Finding the pressure that gives TiNbO4 (P-4m2) a target density

I searched for the pressure at which the density of TiNbO4 (P-4m2) comes to 5.468 g/cm³, with a tolerance of 0.010 g/cm³, running PBE in VASP 6.6.1. The only settings I can do runs at are 0, 2.5, 5 and 7.5 GPa.

At 0 GPa the first calculation gives 5.367 g/cm³. The result so far is too low, and pressure raises the density. That points to 5 GPa, and the run there gave 5.549 g/cm³. From a linear estimate on the last two runs, the target should be at about 2.8 GPa. I went with 2.5 GPa, the nearest option, and it gives 5.463 g/cm³. That meets the target within the tolerance, after three runs.